We search 9 crystals that contain chlorine for a band gap of 5.1 eV, within 0.1 eV, running PBEsol in the unnamed code on a single candidate at each step.

Earlier calculations provide the following values of the shortest interatomic distance for the candidates.

```
candidate   structure  shortest distance (Å)
ZrCl4            P2/c                  2.317
Cs2MnCl6        Fm-3m                  2.263
NaCl        rock salt                  2.801
CsGeCl3           R3m                  2.417
LiScTl2Cl6      Fm-3m                  2.455
LiCl        rock salt                  2.532
Rb2ScAgCl6      Fm-3m                  2.466
PbClF          P4/nmm                  2.523
KCl         rock salt                  3.121
```

For crystals that contain chlorine, earlier results indicate that the shortest interatomic distance and the band gap mostly rise together. The search therefore picks candidates by their shortest interatomic distance. First, we calculate LiScTl2Cl6 and obtain 3.7 eV. The result lies below the target. We move to a larger shortest interatomic distance and take NaCl (2.801 Å), which yields 5.0 eV. With this result, the crystal matches the target, and the search finishes.